This section shows how the pressure needed for a mean nearest-neighbour distance of 2.663 Å in ZrPbS (P4/nmm) can be found by calculation. We accept a deviation of 0.001 Å and use PBEsol in VASP. In the present case, a calculation can be run at 0, 0.5, 1 and 1.5 GPa only.

Our starting point is 0 GPa, which gives 2.667 Å. The current value is too high. From physics we expect the following: pressure usually brings the atoms closer together. Following this, we continue with 0.5 GPa and obtain 2.663 Å. This is within the tolerance of the target, so the search ends here after two runs.